**The pressure at which Ni3Pd3Si2Ge (P-6) has the wanted density**

I looked for the pressure at which the density of Ni3Pd3Si2Ge (P-6) hits 9.620 g/cm³ (tolerance 0.030 g/cm³), using PBEsol in VASP. Runs are only available at 0, 4, 8, 12 and 16 GPa.

The first run, at 0 GPa, gives 9.139 g/cm³. So far the result is too low. Because pressure raises the density, the setting moves to 8 GPa, which gives 9.477 g/cm³. A straight line through the last two runs reaches the target at about 11.4 GPa. The nearest available setting is 12 GPa, which gives 9.630 g/cm³. That is close enough, so the search stops after three runs.

Full list of runs, in the order in which they were done:

| pressure (GPa) | density (g/cm³) |
|---|---|
| 0 | 9.139 |
| 8 | 9.477 |
| 12 | 9.630 |